### Search over strain along [0001] under uniaxial stress for the wanted minimum direct gap of GaAlN2 (P3m1)

The question for GaAlN2 (P3m1) is at which strain along [0001] under uniaxial stress its minimum direct gap reaches 2.75 eV, within 0.01 eV. We are answering it with PBEsol calculations in VASP 6.6.1. We can carry out the calculations at 0, +1, +2 and +3 %, and at no other settings.

The first run, at 0 %, gives 2.84 eV. A value that is too high from the very end of the range narrows things down to one side. Our next run therefore used +2 %, and it returned 2.65 eV.

Following a straight line through the last two runs, the target should be near +0.9 %. At +1 %, the nearest setting available, we get 2.75 eV. The target is reached at +1 %, with a result of 2.75 eV. In all, the search needed three runs.

Below is the complete list of runs, kept in the order they were made.

```
strain (%)	minimum direct gap (eV)
0	2.84
2	2.65
1	2.75
```